Problem: find the biaxial strain in the (0001) plane for which the calculated volume per atom of Hf3P2S3 (P-62m) lies within 0.1 Å³ of 18.6 Å³. Method: PBE, in Quantum ESPRESSO. Only the following settings are available for runs: -4.5, -3, -1.5 and 0 %.

At 0 %, the starting point, the result is 19.5 Å³.

Here stretching a crystal usually gives it more volume. With the value so far too high, that places the next run at -1.5 %, and the result there is 19.1 Å³.

From a straight line through the last two points we estimate -3.4 %. The closest setting available is -3 %, giving 18.6 Å³.

That is within the tolerance, and the search is complete.